Which of 8 crystals of three elements comes to a refractive index of 4.213, within 0.050, was determined through successive PBE calculations in Quantum ESPRESSO, one candidate per run. The atomic positions and cell shapes had been optimized beforehand with PBEsol. For each candidate, the band gap had already been calculated. These values are as follows.

| candidate | structure | band gap (eV) |
|---|---|---|
| TiPtSi | half-Heusler | 0.9 |
| Ag2SiF6 | Fm-3m | 2.4 |
| GaBO3 | R-3c | 4.3 |
| TiNF | half-Heusler | 1.6 |
| SrTiO3 | P4mm | 1.9 |
| ZrHfO4 | Cmmm | 3.7 |
| HfTiO4 | Cmmm | 2.2 |
| Na3PS4 | I-43m | 2.2 |

Earlier results for crystals of three elements show that those with a larger band gap mostly have a lower refractive index, and this trend guided the choice.

1. The first candidate is Ag2SiF6, whose refractive index comes out as 1.631.
2. As the value is below the target, TiPtSi is chosen next for its smaller band gap of 0.9 eV, and it gives 4.231.

This crystal is therefore the one that was sought, and the search ended there.